This page records a search among 9 crystals of the CdI2 type for a formation energy of -0.294 eV/atom, with a tolerance of 0.020 eV/atom. Each candidate is calculated in turn with PBEsol in Quantum ESPRESSO. Earlier calculations give the following mean nearest-neighbour distances for the candidates.

| candidate | mean nearest-neighbour distance (Å) |
|---|---|
| CoIr2 | 2.5620 |
| Co2Ru | 2.4723 |
| Al2In | 2.9005 |
| Ni2Pd | 2.4739 |
| NiIr2 | 2.5650 |
| Al2Ga | 2.8481 |
| Al2Tl | 2.9270 |
| Al2Ni | 2.4550 |
| Nb2C | 2.1793 |

The choice is guided by earlier results for crystals of the CdI2 type, in which candidates with a larger mean nearest-neighbour distance mostly have a higher formation energy. We start with Co2Ru, which gives 0.195 eV/atom. Since the value is too high, a crystal with a smaller mean nearest-neighbour distance comes next. That is Nb2C, at 2.1793 Å, and it yields -0.553 eV/atom. Too low, then, so we look for a larger mean nearest-neighbour distance and pick Al2Ni (2.4550 Å). The result is -0.300 eV/atom. The result meets the target of -0.294 eV/atom, so this is the crystal we wanted.